Out of 9 crystals of space group R-3m, which one has a formation energy of -0.515 eV/atom within 0.060 eV/atom? Candidates are calculated one at a time with MS-PBEl in VASP to answer this.

The candidates and their mean nearest-neighbour distances, as obtained in earlier calculations, are as follows:

\begin{tabular}{lr}
\hline
candidate & mean nearest-neighbour distance (Å) \\
\hline
Ta2WB6 & 1.96 \\
TaW2B6 & 1.95 \\
NaScS2 & 2.68 \\
Hf2GaC & 2.42 \\
CoNiO2 & 1.85 \\
ScInS2 & 2.76 \\
CoNiSe2 & 2.30 \\
KScS2 & 2.78 \\
Ti2GaC & 2.29 \\
\hline
\end{tabular}

The choice of candidates is guided by earlier results for crystals of space group R-3m, in which a larger mean nearest-neighbour distance has mostly gone together with a lower formation energy.

1. NaScS2 was calculated first and gives a formation energy of -1.824 eV/atom.
2. The result is too low, so a crystal whose mean nearest-neighbour distance is smaller comes next. That is Ta2WB6 (1.96 Å), which gives -0.412 eV/atom.
3. The result is too high, so a crystal whose mean nearest-neighbour distance is larger comes next. That is Ti2GaC (2.29 Å), which gives -0.782 eV/atom.

Going by the results so far and the rule that guided the search, the crystal we want should have a mean nearest-neighbour distance somewhere between 1.96 Å and 2.29 Å, but none of the candidates still untried falls in that range. The closest result came from Ta2WB6, at -0.412 eV/atom, so this is where the search ends after three runs.